## Finding the right biaxial strain in the (001) plane for a target static permittivity in ThO2 (fluorite)

My question here is simple: what biaxial strain in the (001) plane brings the static permittivity of ThO2 (fluorite) to 18.64, give or take 0.20? To find out, I ran PBEsol calculations in the unnamed plane-wave code. I could only run the calculations at -2, -1, 0, +1 and +2 %, so the answer has to come from those settings.

My first run, at +1 %, gives 21.18. The value is above the target. With only one point I cannot yet tell the direction, so my second run is at +2 %, giving 22.51.

Fitting a straight line to the last two runs points to about -0.9 %. The nearest setting, -1 %, gives 19.26. The linear estimate from the last two runs is about -1.6 %. The nearest setting I can use is -2 %, which gives 18.58. That result lies within the tolerance, so four runs were all it took.